In this example we search among 8 crystals of four elements. The goal is an effective hole mass of 0.283 mₑ, within 0.030 mₑ. We run WC calculations in Quantum ESPRESSO, one candidate after another. Before we start, let us look at what is known. Earlier calculations provide the band gap of each candidate. The table lists them.

```
candidate   structure  band gap (eV)
NaLiZn3Te4      P-43m           1.25
CaMg2AsP         P3m1           1.22
CuCSN          P6_3mc           1.85
K2GePbO4           C2           2.80
InTlAg2I4        I422           0.71
MgPbSeS          P3m1           0.98
SrMg2AsP         P3m1           1.28
LaScAl2O6         R32           3.80
```

We can use earlier results for crystals of four elements. In these, a larger band gap usually comes with a larger effective hole mass. So the band gap helps us choose.

1. Let us begin with CuCSN. Its effective hole mass is 0.693 mₑ.
2. This result is too high. So we pick a crystal with a smaller band gap. We choose SrMg2AsP, whose band gap is 1.28 eV. It gives 0.287 mₑ.

This crystal fits. The search is over.